We're looking among 11 crystals with the rock-salt structure for one with a density of 4.30 g/cm³, give or take 0.20 g/cm³. Each candidate is calculated with r2SCAN+D3(BJ) in the unnamed plane-wave code, one after the other.

The mean atomic mass of every candidate is known in advance, so here it is.

```
candidate  mean atomic mass (u)
MgSe                       51.6
ScC                        28.5
SrTe                      107.6
SrO                        51.8
BaTe                      132.5
LaSe                      108.9
CaO                        28.0
ScN                        29.5
BiI                       167.9
InS                        73.4
CdO                        64.2
```

Earlier results for crystals with the rock-salt structure show that those with a higher mean atomic mass mostly have a higher density. That gives us a way to choose the next candidate.

1. We start with CdO, and its density comes out at 8.28 g/cm³.
2. We're over the target, so the next candidate should have a lower mean atomic mass. CaO has 28.0 u, and it comes out at 3.42 g/cm³.
3. The linear estimate says a mean atomic mass of about 34.6 u. The best match left is ScN, with 29.5 u, and it comes out at 4.35 g/cm³.

This result falls within the tolerance, which makes this crystal the one being looked for.